## Selecting from crystals of four elements by effective hole mass

Out of 13 crystals of four elements, one with an effective hole mass of 1.47 mₑ is sought, within 0.05 mₑ. Each candidate is calculated in turn with rev-vdW-DF2 in VASP. The structures come from an earlier relaxation with r2SCAN. For each candidate, the band gap is already known from previous calculations. The table lists these values.

```json
[
  {"candidate": "Al2CuAsSe2", "structure": "I-4m2", "band gap (eV)": 0.73},
  {"candidate": "MgZn5Te5S", "structure": "P3m1", "band gap (eV)": 0.55},
  {"candidate": "Ti2GaPt2Sb", "structure": "I-42d", "band gap (eV)": 0.74},
  {"candidate": "Zn2CdHgS4", "structure": "R3m", "band gap (eV)": 0.54},
  {"candidate": "SrCaTi2O6", "structure": "I4mm", "band gap (eV)": 1.92},
  {"candidate": "Ga2InBN4", "structure": "P3m1", "band gap (eV)": 0.96},
  {"candidate": "AlGa3InP5", "structure": "R3m", "band gap (eV)": 1.01},
  {"candidate": "Lu2ScAlO6", "structure": "C2/m", "band gap (eV)": 3.87},
  {"candidate": "YScInN3", "structure": "I4mm", "band gap (eV)": 0.65},
  {"candidate": "BaHf2SnO6", "structure": "P4/mmm", "band gap (eV)": 2.85},
  {"candidate": "CsAg2BrCl2", "structure": "Cmcm", "band gap (eV)": 2.09},
  {"candidate": "AlGa3InN5", "structure": "R3m", "band gap (eV)": 0.80},
  {"candidate": "Cs2AlGaS4", "structure": "C2", "band gap (eV)": 3.09}
]
```

Previous results for crystals of four elements suggest a link: a larger band gap mostly comes with a larger effective hole mass. The choice of candidates follows this.

The first candidate is AlGa3InP5. Its effective hole mass comes out as 0.28 mₑ. The value lies below the target, so the next candidate needs a larger band gap. Cs2AlGaS4, with 3.09 eV, gives 2.07 mₑ. A straight line through the last two results puts the target at a band gap of about 2.39 eV. Of the remaining candidates, CsAg2BrCl2 comes nearest, with 2.09 eV, and gives 1.46 mₑ. The result meets the target value 1.47 mₑ. This crystal is the one sought, found after three runs.